To find which of 12 crystals of space group I4/mmm has a density of states near the Fermi level of 0.7 states/eV per atom within 0.1 states/eV per atom, I calculated the density of states near the Fermi level for one candidate at a time with HSE06 in the unnamed code. Before these calculations, the structures had been relaxed with a different method, r2SCAN.

The table below gives the known mean atomic mass of each candidate.

```
candidate	mean atomic mass (u)
YC2	38
Nb2Mo	94
Nb8Sn	96
Al4CuW	59
Ca2CuCl2O2	35
V2Mo	66
Al4CuMo	45
TiAl4Cu	37
Hf2Mo	151
Ti2Mo	64
YPd2Ge2	89
Al4CoNiRu2	53
```

Looking at earlier results for crystals of space group I4/mmm, the ones with a higher mean atomic mass mostly show a higher density of states near the Fermi level, so the mean atomic mass serves as a guide in the choice.

1. First up is Hf2Mo, with a density of states near the Fermi level of 1.0 states/eV per atom.
2. That is too high, so the next candidate should have a lower mean atomic mass: Nb8Sn, with 96 u. It gives 0.9 states/eV per atom.
3. To bring the value down, the next candidate needs a lower mean atomic mass. That is YPd2Ge2, with 89 u, which gives 0.4 states/eV per atom.
4. The linear estimate through the last two runs is a mean atomic mass near 93 u. The best match left is Nb2Mo, with 94 u, giving 0.8 states/eV per atom.

So this crystal is the one, found after four runs.